A search among crystals that contain germanium for a target mean nearest-neighbour distance

Among 11 crystals that contain germanium, one with a mean nearest-neighbour distance of 2.0216 Å within 0.0200 Å is sought. Candidates are calculated one after the other with PBE+D3(BJ) using SIESTA 5.4.2.

Each candidate is listed below together with its mean atomic mass, which is already known.

```
candidate     structure  mean atomic mass (u)
ZnGeN2           Pna2_1                  41.5
Cd2SiGeO6            R3                  42.2
CaGeN2            I-42d                  35.2
Zn2Cd2GeSnO8       Pmm2                  48.2
MgGeN2             P3m1                  31.2
LiAgGeS3           P2_1                  47.3
Mg2GeSnO6            R3                  33.6
ZnCdSiGeO6           R3                  37.4
MgGeN2           Pna2_1                  31.2
GeSeS              P3m1                  61.2
Mg2SiGeO6            R3                  24.5
```

The choice of candidates draws on earlier results for crystals that contain germanium, which indicate that a higher mean atomic mass mostly goes together with a larger mean nearest-neighbour distance.

The calculation for MgGeN2 (Pna2_1), taken first, gives 1.9317 Å.

To raise the result, a candidate with a higher mean atomic mass is selected, namely ZnCdSiGeO6 (37.4 u). It yields 1.8832 Å.

The result for ZnCdSiGeO6 moved away from the target, contrary to the rule of thumb, which shows that the mean atomic mass is not the only factor. Since the result falls short of the target, the next candidate is chosen with a higher mean atomic mass. This is Cd2SiGeO6, with a mean atomic mass of 42.2 u, and its calculation yields 1.9096 Å.

The result is below the target, which points to a crystal with a higher mean atomic mass. For Zn2Cd2GeSnO8, with a mean atomic mass of 48.2 u, the value obtained is 2.0145 Å.

The result matches the target of 2.0216 Å within the tolerance, so this crystal is identified as the one sought.